This section searches 12 crystals that contain carbon for a band gap of 4.7 eV within 0.2 eV. Each candidate is calculated in turn with PBE+D3(BJ) in VASP 6.6.1.

The table below lists the known mean atomic mass of every candidate.

```
candidate,structure,mean atomic mass (u)
H16CO7,P1,6
H2C2O,P2_1,8
C3O,P4/mmm,13
PCS4,I4/mmm,29
BH8C2N,P-1,5
Be2C,antifluorite,10
C3O,Fm-3m,13
ZrC,rock salt,52
H14C4N10Cl2O,P1,9
H3C2,C2/m,5
H3C2N,P2_1/c,7
PH12C6SN3,R3m,8
```

Among crystals that contain carbon, a higher mean atomic mass mostly goes with a smaller band gap, according to earlier results. The search uses this to pick the next candidate.

We calculate H2C2O first and obtain 3.5 eV. Since the result is too low, the next candidate has a lower mean atomic mass. We choose BH8C2N (5 u) and obtain 5.4 eV. A straight line through the last two results puts the target at a mean atomic mass of about 6 u. Of the remaining candidates, H16CO7 comes closest, with 6 u, and gives 4.5 eV. With this value within the tolerance, the search has found its crystal after three runs.